# Searching crystals that contain tungsten for a target formation energy

The aim is a formation energy of -0.424 eV/atom (within 0.010 eV/atom) among 8 crystals that contain tungsten. BEEF-vdW calculations in VASP 6.6.1 treat one candidate at a time. For each candidate, the mean nearest-neighbour distance from earlier calculations is shown below.

```
candidate,structure,mean nearest-neighbour distance (Å)
TiTaAlW,P4mm,2.770
HfWN2,P-6,2.102
Ta5Pt2W,P-4m2,2.652
Ni4WMo3Se16,C2,2.460
TiAlWMo,P4mm,2.733
TaW2CN2,Cm,2.198
V3Ir4W,Imm2,2.535
Ni4W,I4/m,2.547
```

For crystals that contain tungsten, earlier results show that a larger mean nearest-neighbour distance mostly goes with a higher formation energy. This trend guides the choice of the next candidate.

Starting with Ni4W yields -0.086 eV/atom.

Next is HfWN2, whose mean nearest-neighbour distance of 2.102 Å is smaller. Its result is -0.934 eV/atom.

A larger mean nearest-neighbour distance is needed, and V3Ir4W (2.535 Å) is calculated next, returning -0.419 eV/atom.

The result matches the target of -0.424 eV/atom, so this crystal is the one sought.